# Finding the biaxial strain in the (110) plane that gives Ti2CO2 (I-4m2) the wanted strain normal to the plane

Goal: find the biaxial strain in the (110) plane at which the strain normal to the plane of Ti2CO2 (I-4m2) reaches 1.825 %, within 0.200 %. Calculations with PET-OMat-S+D3(BJ) in UPET answer this. We can run at -2.4, -1.2, +1.2 and +2.4 %, nothing in between.

At +2.4 % the result is -1.861 %. Current result too low, and a crystal that is stretched in a plane usually gets thinner across it, so the search moves to -1.2 %. Result: 0.951 %.

The last two runs give a linear estimate of about -2.3 %. Nearest available: -2.4 %, with 1.870 %. Close enough to 1.825 %, and the search stops here.